At which biaxial strain in its plane does the mean nearest-neighbour distance of TiSeS (single layer) come to 2.4639 Å, within 0.0020 Å? This is determined by calculations with PBE in Quantum ESPRESSO. No settings other than -2.4, -1.2, 0, +1.2 and +2.4 % can be run.

Starting at 0 %, the result is 2.4685 Å.

Status: the value is too high. It is known that stretching a crystal usually moves its atoms apart. Setting -1.2 % lies on the side this indicates, and its result is 2.4604 Å. The target of 2.4639 Å lies between the results for -1.2 % and 0 %, which are neighbouring settings, but neither result falls within tolerance. The closest is -1.2 %, at 2.4604 Å. Linear interpolation between the two reaches the target at about -0.7 %. The search ends without a matching setting.